# Pressure needed for a chosen lattice parameter c in Sc2PBr (P4/mmm)

This search uses PBEsol in GPAW 26.7.0 to find out at which pressure the lattice parameter c of Sc2PBr (P4/mmm) comes to 3.16 Å, within 0.01 Å. The available settings are limited to 0, 4, 8 and 12 GPa.

Run one is at 12 GPa and comes out at 3.13 Å. 4 GPa comes next, because the value is too low and pressure usually shortens the lattice parameters. This run gives 3.21 Å. Using a straight line through the two latest runs, the estimate is about 9.0 GPa. The nearest setting available is 8 GPa. Result: 3.16 Å. This is close enough to 3.16 Å, and the search ends.